Target lattice parameter a for Sb2Te2S (R3m): a search over the pressure

This section describes how I searched for the pressure at which the lattice parameter a of Sb2Te2S (R3m) equals 4.1260 Å within 0.0030 Å, with calculations at the PET-OMat-S+D3(BJ) level in UPET. Only 0, 1.5, 3 and 6 GPa can be used as settings.

The first run, at 0 GPa, gives 4.1726 Å.

At this point the result was too high. It is known that pressure usually shortens the lattice parameters, so the next run used 3 GPa and gave 4.1277 Å. This falls within the tolerance, which ends the search after two runs.